To find the biaxial strain in the (010) plane that gives PdPt3Si2Ge2 (Pm) a mean nearest-neighbour distance of 2.4394 Å (within 0.0007 Å), I ran VASP 6.6.1 with LDA at several settings. The calculations can only be done at -0.75, 0, +0.75 and +1.5 %, so those are the values to pick from.

The starting point was 0 %, which gave 2.4346 Å.

We are too low at this point. It is known that stretching a crystal usually moves its atoms apart. That points to +0.75 %, which gives 2.4391 Å. This lies within the tolerance of the target. The search took two runs.